At what biaxial strain in the (11-20) plane does the mean nearest-neighbour distance of Cd2SeS (P3m1) come to 2.5406 Å, within 0.0020 Å? This is settled by calculations with PBEsol in VASP 6.6.1. Calculations are available only at -1.5, 0, +1.5 and +3 %.

At 0 %, the first run yields 2.5545 Å.

It is known that stretching a crystal usually moves its atoms apart. As the current value is too high, the next run uses -1.5 % and gives 2.5420 Å. The search thus ends after two runs, the target of 2.5406 Å being met within the tolerance.